The question here is which pressure brings the basal-plane Drude plasma energy of Ru (hcp) to 8.686 eV, within 0.020 eV. We answer it with PBE calculations in VASP 6.6.1. Runs are possible at 0, 4, 8 and 16 GPa, and at no other settings.

We start at 8 GPa and get 8.514 eV. It is too low so far, but one run alone cannot tell us which way to move. A second run at 4 GPa gives 8.416 eV. A linear estimate from the last two runs points to about 15.0 GPa. The nearest setting we can use is 16 GPa, and it gives 8.695 eV. That is close enough, and the search ends.